Target band gap of CsPbCl3 (cubic perovskite): scan over share of Cl replaced by I

Calculations with r2SCAN in GPAW were used to find the share of Cl replaced by I giving CsPbCl3 (cubic perovskite) a band gap of 1.725 eV, within 0.020 eV. The set of settings was fixed in advance at 0, 33.3, 66.7 and 100 %, so runs could be made at these values only.

The first run, at 0 %, gave 2.389 eV. After the first run at an extreme setting gave a value that was too high, the search was limited to settings on one side. The result for 33.3 % was 1.824 eV. The direction was right but the step too short. The next run, at 66.7 %, gave 1.726 eV. That met the target of 1.725 eV within the tolerance, so the search stopped.